A search among crystals of space group I-42d that contain arsenic for a wanted value of maximum zone-centre phonon frequency without LO shift

Which of the 8 crystals of space group I-42d that contain arsenic has a maximum zone-centre phonon frequency without LO shift within 6.0 cm⁻¹ of 234.1 cm⁻¹? I calculated the candidates in turn with PBE, using VASP. Earlier calculations provide the volume per atom for every candidate, as shown in the following table.

```
candidate	volume per atom (Å³)
In2AsP	28.0
MgHfAs2	28.0
ZnSnAs2	26.3
BeSiAs2	19.4
ZnSiAs2	22.3
CdSiAs2	24.8
MgSiAs2	24.1
ZnGeAs2	23.5
```

Earlier results for crystals of space group I-42d that contain arsenic show that those with a larger volume per atom mostly have a lower maximum zone-centre phonon frequency without LO shift, and this is used to guide the choice of candidates.

1. The calculation for MgSiAs2, the first candidate, gives 376.7 cm⁻¹.
2. That is too high, so the next candidate should have a larger volume per atom: MgHfAs2, at 28.0 Å³. It gave 237.0 cm⁻¹.

This is the crystal in question, and the search ends after two runs.